The question here is which biaxial strain in the (0001) plane gives Al2Ga3InN6 (R3) a strain normal to the plane of −1.657 %, within 0.200 %. It is answered by a series of PBEsol calculations in VASP. Calculations are available only at the settings -3, -1.5, +1.5 and +3 %.

A first calculation at +1.5 % gives a value of −0.852 %. It is established that a crystal that is stretched in a plane usually gets thinner across it. Since the value so far is too high, the search moved to +3 %, where the calculation gave −1.731 %. This is close enough to the target of −1.657 %, and the search stops. Exactly −1.657 % would correspond, by interpolation between the runs, to about +2.87 %.